Dependence of the bulk modulus of ZnGeP2 (I-42d) on share of P replaced by Sb

Calculations with PBEsol in the unnamed code are used to locate the share of P replaced by Sb at which the bulk modulus of ZnGeP2 (I-42d) equals 64 GPa to within 2 GPa. Runs are available only at 0, 25, 50, 75 and 100 %.

A first calculation at 25 % yields 73 GPa. This is too high, and one run does not show which way to go, so a second run is made at 50 %. It gives 64 GPa. This is within the tolerance, and the search ends.